Search over biaxial strain in the (001) plane for ZrHfN2 (Pmmn): the in-plane stress should come to -13.203 GPa within 1.000 GPa. Calculations: r2SCAN, VASP 6.6.1. Runs are limited to -2, -1, +1 and +2 %.

Run 1 at +2 % yields 10.938 GPa. Current value: too high. It is known that more stretching needs more tensile stress. This points to +1 % as the next setting, and it gives 5.744 GPa. A straight line through the last two runs reaches the target at about -2.6 %. Nearest available setting: -2 %, giving -13.157 GPa. This is within the tolerance, so the search ends.